Strain along [1-100] under uniaxial stress as a means to set the volume per atom of GaN (wurtzite)

The target is a volume per atom of 11.30 Å³ ± 0.01 Å³ for GaN (wurtzite). The required strain along [1-100] under uniaxial stress is found from PBEsol runs in VASP. The accessible settings are restricted to -2, -1, 0, +1 and +2 %.

We begin at +1 % and obtain 11.42 Å³. The value is too high. Since stretching a crystal usually gives it more volume, the next setting is 0 %, which gives 11.36 Å³. The last two results, joined by a straight line, meet the target near -1.0 %. At -1 %, the closest available setting, the value is 11.30 Å³. This satisfies the tolerance, and the search is complete after three runs.